The search looked for an elastic constant C44 of 175.0 GPa, within 5.0 GPa, among 12 crystals that contain hafnium. Each candidate was calculated in turn in UPET at the PET-OMat-S level. The formation energy of each candidate, known from earlier calculations, was as follows.

<table>
<tr><th>candidate</th><th>structure</th><th>formation energy (eV/atom)</th></tr>
<tr><td>HfTaCrN3</td><td>P3m1</td><td>−1.0703</td></tr>
<tr><td>ZrHfTaN3</td><td>P-3m1</td><td>−1.5278</td></tr>
<tr><td>HfTi2CN2</td><td>P3m1</td><td>−1.4995</td></tr>
<tr><td>Zr3HfC4</td><td>Pm-3m</td><td>−0.9364</td></tr>
<tr><td>HfPtGe</td><td>half-Heusler</td><td>−0.9713</td></tr>
<tr><td>ZrHf4Ta5Si6</td><td>P3</td><td>−0.6135</td></tr>
<tr><td>HfTiAl3C4</td><td>P-6m2</td><td>−0.4809</td></tr>
<tr><td>HfNiGe</td><td>P6_3mc</td><td>−0.7223</td></tr>
<tr><td>Hf4Ni7Ge6</td><td>Im-3m</td><td>−0.5774</td></tr>
<tr><td>Hf2Nb2RuN5</td><td>R3m</td><td>−1.0206</td></tr>
<tr><td>HfTa2Nb2N5</td><td>R-3m</td><td>−1.0935</td></tr>
<tr><td>Hf3Fe6Sn2C</td><td>P-3m1</td><td>0.1567</td></tr>
</table>

Earlier results for crystals that contain hafnium showed that those with a higher formation energy mostly had a lower elastic constant C44, and this guided the choice of candidates.

1. First, HfNiGe was taken, giving an elastic constant C44 of 99.9 GPa.
2. A candidate with a lower formation energy was needed because the result was too low. HfTi2CN2, with −1.4995 eV/atom, gave 171.8 GPa.

The crystal therefore met the requirement, and the search stopped here.